**Volume per atom of Co9S8 (Fm-3m) as a function of strain along [001] under uniaxial stress**

At which strain along [001] under uniaxial stress does the volume per atom of Co9S8 (Fm-3m) reach 13.49 Å³, within 0.01 Å³? r2SCAN calculations in VASP are used to find out. The accessible settings are limited to -3, -2, -1 and 0 %.

At −2 %, the first calculation yields 13.36 Å³.
Because stretching a crystal usually gives it more volume, a value that is too low points to 0 % as the next setting. That run gives 13.49 Å³.
This is within the tolerance, so the search ends after two runs.